We want the density of Ga3Se3N (P-62m) to come to 5.0 g/cm³, within 0.1 g/cm³, by changing the pressure. Calculations with PET-OMat-S+D3(BJ) in UPET show when it does. The choice is limited to 0, 1.5, 3 and 4.5 GPa, the only settings at which runs can be made.

A first run at 0 GPa gives 4.0 g/cm³. The value is too low. Since pressure raises the density, the next setting to try is 3 GPa, which gives 4.7 g/cm³. Draw a straight line through the last two results: it hits the target near 4.3 GPa. The nearest setting we can use is 4.5 GPa, and it gives 5.0 g/cm³. That is close enough to 5.0 g/cm³, so we stop.

All runs described so far are collected in the following table in the order of calculation.

```
pressure (GPa),density (g/cm³)
0,4.0
3,4.7
4.5,5.0
```